At what share of Hf replaced by Zr does the maximum zone-centre vibration frequency of Hf3CN2 (P2_1/m) reach 610 cm⁻¹ within 2 cm⁻¹? Runs with PET-OMat-S in UPET 0.3.1 settle this. Calculations are available only at 33.3, 50, 83.3 and 100 %, so the answer must be chosen from these settings.

The first run, at 100 %, gives 585 cm⁻¹. The value from the first run, made at a limiting setting, falls below the target. The search therefore continues on the only side left, where 50 % gives 605 cm⁻¹.

A linear estimate places the target at about 38 %. At 33.3 %, the nearest available setting, the result is 613 cm⁻¹. Neither 33.3 % nor 50 % reaches 610 cm⁻¹ within the tolerance, although their results enclose it and the two settings are neighbours. The better of them is 33.3 %, giving 613 cm⁻¹. A straight line between their results meets the target at about 40 %.